Among 15 films that contain silicon, which reaches an ionisation energy of 4.4 eV to within 0.2 eV? Calculations with CP2K at the LDA level, one crystal at a time, decide it.

From earlier calculations, the candidates have the following band gaps:

| candidate | crystal structure | film | band gap (eV) |
|---|---|---|---|
| SiO2(100) | rutile | 6.4 Å | 4.901 |
| SiGeO4(100) | P-42_1m | 4.3 Å | 3.380 |
| Si2Ge2SnC(100) | Imm2 | 3.8 Å | 0.883 |
| SiGe2Pb(11-20) | P3m1 | 4.2 Å | 0.388 |
| CdSiN2(010) | Pna2_1 | 13.3 Å | 1.596 |
| ZrSiO4(001) | – | 8 Å, O at the surface | 4.008 |
| Zr3Si3Se4O8(001) | – | 8 Å, Se at the surface | 0.333 |
| Si15Sb2N18(0001) | – | 7 Å, Sb at the surface | 1.397 |
| Si3N4(0001) | P6_3/m | 4.4 Å | 1.405 |
| SnSiO4(010) | Cmmm | 9.7 Å | 1.505 |
| SiGe(001) | Pmma | 22.0 Å, H-capped | 0.638 |
| TiSiO4(100) | Cmmm | 6.2 Å | 3.197 |
| Si2Ge(11-20) | P3m1 | 3.9 Å, H-capped | 2.163 |
| Si15P2N18(0001) | – | 7 Å, P at the surface | 1.412 |
| Zr3Si3S4O8(001) | – | 8 Å, S at the surface | 1.255 |

Among films that contain silicon, a larger band gap has mostly gone with a higher ionisation energy in earlier results. The choice follows this.

We start with SiO2(100), which gives 9.2 eV. Since the value is too high, we pick SiGe(001) with its smaller band gap (0.638 eV) and obtain 4.3 eV. The target, 4.4 eV, is met within tolerance, so the search ends with this crystal after two runs.